**Tuning the volume per atom of ZrHfO4 (R-3m) by pressure**

We determine the pressure at which the volume per atom of ZrHfO4 (R-3m) reaches 10.750 Å³, within 0.010 Å³, using r2SCAN calculations in VASP. Calculations are available only at 0, 1.5, 3, 4.5 and 6 GPa.

The first run, at 6 GPa, gives 10.584 Å³. It is known that pressure lowers the volume per atom. As the result was too low, the search moved to 4.5 GPa and obtained 10.639 Å³.

From the last two runs, a linear estimate puts the target at about 1.5 GPa. The closest available setting is 1.5 GPa, which gives 10.753 Å³. With this, the search for 10.750 Å³ is complete after three runs.